## Adjusting biaxial strain in the (0001) plane to obtain a given in-plane stress for ZrHfSe3S (P3m1)

Aim: the biaxial strain in the (0001) plane that brings the in-plane stress of ZrHfSe3S (P3m1) to 1.948 GPa, within 0.200 GPa. Method: PBE+D3(BJ) in VASP. I can run the calculations only at the following settings: -1.5, -0.75, +0.75 and +1.5 %.

My first calculation is at +0.75 %, with a result of 1.048 GPa. The last run left the value too low. Given that more stretching needs more tensile stress, the next setting should be +1.5 %. With it I get 2.036 GPa. The result lies within the tolerance. I end the search after two runs.